**Which of the point defects in crystals that contain selenium reaches the wanted change in volume per atom**

The aim is to find, among 11 point defects in crystals that contain selenium, a crystal whose change in volume per atom is 2.182 % to within 0.100 %. The change in volume per atom was computed with PET-MAD-S 1.6 in UPET, one candidate at a time.

Earlier calculations give the distance to the site's neighbours of every candidate. These values are collected in the table below.

```
candidate,crystal structure,defect,mean distance to neighbours (Å)
Zn6SeS5,P3m1,5% Cl,2.5595
InAgSe2,I-42d,"Si-doped, cell of 40 atoms",2.3180
ScInSe2,R3m,"Sb-doped, cell of 52 atoms",3.0331
Bi2SbSe3,P-3m1,"Pb-doped, cell of 24 atoms",3.0906
ZnCuSe2,R3m,25% P,2.3157
InCuSe2,P3m1,"25% Cd, +1% biaxial strain in the (0001) plane",2.6542
Zn2TeSe,R3m,"As-doped, cell of 28 atoms",2.4022
Cs2SeBr6,Fm-3m,"Sr-doped, cell of 36 atoms",3.6680
ZnCdSe2,P3m1,25% As,2.4839
BaCu2Se2,I4/mmm,"P-doped, cell of 25 atoms",2.2936
Cd3HgSe2S2,Pmm2,"As-doped, cell of 32 atoms",2.5488
```

For point defects in crystals that contain selenium, earlier results indicate that the change in volume per atom is mostly larger where the distance to the site's neighbours is larger. The choice of candidates follows this trend.

For the first candidate, P-doped BaCu2Se2, the calculation yields a change in volume per atom of -0.620 %.

Since the result is too low, we moved to a larger distance to the site's neighbours and calculated Sb-doped ScInSe2 (3.0331 Å), obtaining 2.201 %.

The search is complete: this is the crystal being looked for.